The task: find the biaxial strain in the (001) plane at which Al2GaInN4 (Cm) has a strain normal to the plane of -1.6 %, within 0.2 %. We use PBE in CP2K 2026.2 for each run. Pick from -2, -1, +1 and +2 %. Those are the only settings we can run.

At -1 %, the first run gives 0.8 %. The last value was too high. Since a crystal that is stretched in a plane usually gets thinner across it, the right move is toward +2 %. The result there is -1.5 %. That falls within the tolerance. We are done after two runs.